## Search over pressure for a target mean nearest-neighbour distance of TiN (rock salt)

Using VASP 6.6.1 with RPBE, we change the pressure for TiN (rock salt) until its mean nearest-neighbour distance lies within 0.0006 Å of 2.1283 Å. Only 0, 1.5, 3 and 4.5 GPa are available as settings for the runs.

The first run, at 0 GPa, gives 2.1398 Å. The current result is too high. Because pressure usually brings the atoms closer together, the step goes to 1.5 GPa. It gives 2.1358 Å. From a straight line through the last two points, the target lies at about 4.3 GPa. At 4.5 GPa, the nearest available setting, the run gives 2.1281 Å. That meets the target 2.1283 Å within the tolerance. Search complete after three runs.